**Finding the share of Ge replaced by Sn that gives SiGe (Cm) the wanted density**

For SiGe (Cm), I look for the share of Ge replaced by Sn that brings the density to 4.2 g/cm³, with a tolerance of 0.1 g/cm³. Each run is a PBEsol calculation in GPAW 26.7.0. For this question, I am limited to 0, 33.3, 66.7, 83.3 and 100 %.

I start with a run at 66.7 % and obtain 4.4 g/cm³. The value so far is too high, but I do not yet know which way to go. A second run at 100 % gives 4.6 g/cm³.

From the last two runs, a straight line suggests about 33 %. I take 33.3 %, the nearest available setting, which gives 4.2 g/cm³. The result is close enough to the target, so I end the search after three runs.